This section seeks, among 8 crystals that contain lead, a crystal whose median optical transition energy equals 4.0 eV to within 0.2 eV, with each candidate calculated in turn using HSE06 as implemented in VASP.

Previous calculations supply the minimum direct gap of all candidates considered here, which are listed in the following table.

```
candidate           minimum direct gap (eV)
PbTe (NiAs type)                      0.501
Ba3PbO4 (Amm2)                        3.281
SiPb6O8 (F-43m)                       3.478
MgPbP2 (I-42d)                        1.147
ZrSnPb2O6 (P4/mmm)                    3.586
PbTiO3 (P4mm)                         3.982
MgPb2SeS2 (I4/mmm)                    1.787
Ge3PbTe4 (R3m)                        1.062
```

For crystals that contain lead, earlier results indicate that a larger minimum direct gap mostly comes with a higher median optical transition energy. This relation is used to direct the search.

1. The search opens with MgPb2SeS2, for which the median optical transition energy comes to 4.4 eV.
2. With the value too high, the next choice is Ge3PbTe4, which has a smaller minimum direct gap of 1.062 eV and gives 2.7 eV.
3. The result is too low, so a candidate with a larger minimum direct gap is needed, and MgPbP2, at 1.147 eV, gives 4.1 eV.

It follows that this is the crystal being looked for, found after three runs.